I am searching 15 crystals that contain germanium for a formation energy of −1.9539 eV/atom, within 0.1000 eV/atom, calculating one candidate at a time with MACE-MPA-0 in MACE.

The mean nearest-neighbour distance for every candidate is known from previous runs. Here they are:

```
candidate	mean nearest-neighbour distance (Å)
TaPtGe (P4/nmm)	2.5815
SiGeSn2S8 (Imm2)	2.3418
GeSn2Se3 (P-3m1)	2.9343
CoIrSiGe (Pmn2_1)	2.3706
Si3Ge3N8 (Pm)	1.7694
Zr2TiGeO8 (Cmm2)	1.9726
Ge3Te2S (I4/mmm)	2.8038
Hf2TiCo3SiGe2 (Pm)	2.4869
SrGe2PbO6 (Fm-3m)	2.1061
Hf2TiGeO8 (Pmmm)	1.9810
Ti3Co3Si2Ge (P-6)	2.4257
GeO2 (C2/c)	1.7507
VCo2Pt2Ge (P-6m2)	2.4504
NbSi4Ge4C (R3m)	2.2583
Mn2ZnNi4Ge (C2/m)	2.5177
```

Among crystals that contain germanium, a larger mean nearest-neighbour distance has mostly gone with a higher formation energy in earlier results, so I let that guide the choice.

The first candidate is Hf2TiCo3SiGe2, and its formation energy comes out as −0.6836 eV/atom. To bring the value down I chose SrGe2PbO6, whose mean nearest-neighbour distance of 2.1061 Å is smaller. Its result is −1.8949 eV/atom. Close enough to −1.9539 eV/atom. This is the one.